The search described below seeks the biaxial strain in the (0001) plane at which Ga6AsN5 (P31m) has a mean nearest-neighbour distance of 2.000 Å, within 0.001 Å, with every run done with PBEsol in VASP. Runs are available at -1.2, 0, +1.2 and +2.4 % and at no other settings, which means the setting in question can only be one of these.

At 0 %, the first value obtained is 1.991 Å.

It is known that stretching a crystal usually moves its atoms apart. With the current value too low, this pointed the search toward +1.2 %, and the run there gave 2.000 Å. This lies within the tolerance, so the search ends here after two runs.